This memo tracks a search on Li2MnO3 (C2/m). The strain along [100] under uniaxial stress is varied until the transverse strain is 0.319 % within 0.030 %. All runs use PBEsol in Quantum ESPRESSO. Runs are possible at -1.5, -0.75, +0.75 and +1.5 % only.

The first run is at -0.75 %. It gives 0.146 %.

Current result: too low. From physics, a crystal that is stretched in one direction usually shrinks across it. So the search moves to -1.5 %. Result: 0.299 %.

The target was 0.319 %. This result is within the tolerance, so the search stops.